Selection of crystals of three elements with a given minimum optical phonon frequency

This section looks for a minimum optical phonon frequency of 102.7 cm⁻¹, to within 8.0 cm⁻¹, among 13 crystals of three elements. The minimum optical phonon frequency of each candidate is computed separately with PBEsol in GPAW.

Earlier calculations give the bulk modulus for every candidate, as shown in the following table.

| candidate | structure | bulk modulus (GPa) |
|---|---|---|
| Ta2PtW | P4/mmm | 263.0 |
| In2AsP | I-42d | 62.3 |
| BSbO4 | I4_1/amd | 224.2 |
| HfTiC2 | P4/mmm | 255.5 |
| ZnHgS2 | P3m1 | 66.5 |
| V2GeC | R3m | 201.9 |
| LiAlAg2 | Heusler | 86.7 |
| BaLiBi | P6_3/mmc | 29.8 |
| LiBiTe2 | R-3m | 34.6 |
| Tl2IBr | P4/mmm | 19.3 |
| LaAlHg2 | Heusler | 71.0 |
| SnPbTe2 | R-3m | 46.2 |
| B2PN | R3m | 223.3 |

Among crystals of three elements, a higher bulk modulus has mostly gone with a higher minimum optical phonon frequency in earlier results, and the search uses this as a guide.

We start with Tl2IBr, which gives 12.4 cm⁻¹. This is too low, so a crystal with a higher bulk modulus is next: LiAlAg2, with a bulk modulus of 86.7 GPa. It gives 105.6 cm⁻¹. This crystal satisfies the tolerance and is the one looked for, and the search concludes after two runs.